Finding a crystal with a given electron affinity among films with (001) faces

We search 15 films with (001) faces for one with an electron affinity of 2.344 eV, within 0.100 eV, computing candidates one by one with HSE06@PBE in GPAW. Structural relaxation was done separately, with PBE. For each candidate, the band gap from earlier calculations is as follows.

```
candidate,crystal structure,film,band gap (eV)
Mg2ZnO3(001),Immm,18.1 Å,3.1
NaF(001),rock salt,4.7 Å,7.5
AgCl(001),rock salt,8.4 Å,2.6
RbF(001),rock salt,14.4 Å,6.8
PbTe(001),rock salt,9.8 Å,1.2
TeO2(001),P2_12_12_1,17.6 Å,4.2
BaWO4(001),I4_1/a,9.7 Å,6.3
GaBiO3(001),C2/m,6.9 Å,3.7
CaWO4(001),I4_1/a,5.8 Å,6.1
Ge(001),P4_32_12,"3.6 Å, H-capped",3.5
GeSnO4(001),P2_1/c,5.0 Å,2.3
ZrSO(001),P2_13,5.7 Å,3.5
BiAsO4(001),I4_1/a,5.9 Å,3.9
MgWO4(001),P2/c,10.0 Å,5.4
Al4GeO8(001),C2/m,15.2 Å,3.6
```

Guiding the search is a trend seen earlier in films with (001) faces, whose members with a larger band gap mostly show a smaller electron affinity.

For BiAsO4(001), the first candidate, the result is 4.398 eV. Above target, so we choose a larger band gap. RbF(001) (6.8 eV) gives 0.683 eV. A linear estimate based on the last two results gives a band gap of about 5.5 eV. Of the remaining crystals, MgWO4(001) is closest at 5.4 eV, and its result is 3.548 eV. The linear estimate from the last two results is a band gap of about 6.0 eV. CaWO4(001), with 6.1 eV, is nearest among those left and gives 2.669 eV. A straight line through the last two results puts the target at a band gap of about 6.4 eV. Of the candidates left, BaWO4(001) comes nearest with 6.3 eV, and it gives 1.899 eV. In short, no crystal was found for the target of 2.344 eV after five runs. Judging by the results and the search rule, the band gap should lie between 6.1 eV and 6.3 eV, and no candidate left untried lies there. The closest so far is CaWO4(001)'s 2.669 eV.